The aim is to find, among 12 crystals that contain ruthenium, one whose density of states near the Fermi level is 1.498 states/eV per atom to within 0.030 states/eV per atom. Each candidate is calculated in turn with TPSS, using VASP. Before these calculations, all structures were relaxed with r2SCAN.

We already have the mean atomic mass for all candidates, as listed below.

| candidate | structure | mean atomic mass (u) |
|---|---|---|
| AlRuBi2O6 | R-3 | 64 |
| TaNb2Ru2W | P4mm | 125 |
| TaRu | CsCl type | 141 |
| Sr2TiRuO6 | P4/mmm | 42 |
| CoNiRuSi6 | I4mm | 43 |
| ZrRu3N4 | C2/m | 56 |
| TiTaRu2 | P4/mmm | 108 |
| ZrRuSi | P-62m | 73 |
| RuO2 | rutile | 44 |
| TiNbRu2 | P4/mmm | 86 |
| HfRu2N3 | P-3m1 | 70 |
| RuMo | P-3m1 | 99 |

Among crystals that contain ruthenium, a higher mean atomic mass has mostly gone with a higher density of states near the Fermi level in earlier results. We use that to guide the choice.

Our first calculation is for AlRuBi2O6 and gives 0.424 states/eV per atom. Too low a value calls for a higher mean atomic mass. The candidate TaRu, with 141 u, is calculated next and gives 1.492 states/eV per atom. That matches the target of 1.498 states/eV per atom, and the search ends after two runs.